For Ta2O5 (Cmmm), the strain along [100] under uniaxial stress is to be found at which the mean nearest-neighbour distance equals 1.9411 Å within 0.0010 Å. To this end, a series of calculations is performed in the unnamed plane-wave code with PBE. Runs were possible at -3, -1.5, 0, +1.5 and +3 % only, and the discussion below is confined to these settings.

At 0 %, the initial calculation yields a value of 1.9466 Å. At -1.5 %, the calculation gives 1.9417 Å. This setting was selected because the preceding value was too high and because stretching a crystal usually moves its atoms apart. With this result, the target of 1.9411 Å is met within the tolerance, and the search concludes after two runs.